This search finds the share of Cl replaced by I for which CsPbCl3 (cubic perovskite) reaches a volume per atom of 49.5 Å³, with a tolerance of 0.7 Å³. Runs use PBE+D3(BJ) in VASP. Permitted settings for the runs are 0, 33.3, 66.7 and 100 %. Intermediate values are not available.

A first calculation at 0 % yields 36.2 Å³. The opening run at the end of the available range fell short of the target. With one side excluded, 66.7 % is tried next. It gives 45.1 Å³.

A straight-line estimate gives about 100 %. The nearest setting, 100 %, yields 50.0 Å³. With this result inside the tolerance, the search ends. It took three runs.